Which of 12 crystals of space group P-6m2 has a minimum direct gap of 1.230 eV, within 0.050 eV? The minimum direct gap is calculated with rVV10 in VASP for one candidate at a time. For each candidate the volume per atom is already known from earlier work of this kind and appears in the table that follows.

```
candidate	volume per atom (Å³)
YPbAsI2	44.9
LuGaIn2O6	13.4
AlGaIn2O6	11.8
W3MoTe8	26.8
YGaIn2O6	13.7
GeSnC2	18.2
AlB3N4	10.6
AlBP2	21.8
LuPbAsI2	43.9
ZnSnS2	27.9
WMoTe4	26.8
ScPbAsI2	41.2
```

Previous results for crystals of space group P-6m2 show volume per atom and minimum direct gap mostly moving in opposite directions, those with a larger volume per atom having a smaller minimum direct gap. This guides the selection.

The first candidate is GeSnC2, whose minimum direct gap comes out as 1.020 eV. The value falls short of the target, so the search moves to a smaller volume per atom, taking LuGaIn2O6 (13.4 Å³). Its result is 1.325 eV. A straight line through the last two results suggests a volume per atom near 14.9 Å³. YGaIn2O6, at 13.7 Å³, is the nearest remaining candidate and yields 1.264 eV. It is thus the crystal that was looked for.